Calculations with PBEsol in VASP are used to determine the pressure at which Si7Ge8Sn (P-4m2) attains a volume per atom of 21.059 Å³, to within 0.070 Å³. The search is confined to the settings 0, 2, 4 and 6 GPa, since these are the only ones at which a run can be made.

Starting at 0 GPa, one obtains 22.037 Å³.

It is known that pressure lowers the volume per atom. With the current value too high, this fixes the side on which the search must continue, and the run with 4 GPa returned 21.035 Å³.

The value is within the tolerance, so the search stops at this point.

The setting that gives exactly 21.059 Å³ lies, by interpolation between the runs, at about 3.90 GPa.